Calculations with LDA in SIESTA are used to track down the biaxial strain in the (0001) plane at which the mean nearest-neighbour distance of HfSe2 (CdI2 type) comes to 2.642 Å, allowing a margin of 0.001 Å. Because runs can only be performed at 0, +1, +2 and +3 %, the question comes down to choosing among these settings.

The search begins at +3 %, where the result is 2.664 Å. It is known that stretching a crystal usually moves its atoms apart. Since the value found so far is too high, the search shifts accordingly to +2 %, where the result is 2.656 Å.

A linear estimate from the last two runs points to roughly +0.2 %, so the next run uses the nearest available setting, 0 %, and yields 2.642 Å. With that, the target of 2.642 Å is met within the tolerance, and three runs turned out to be enough.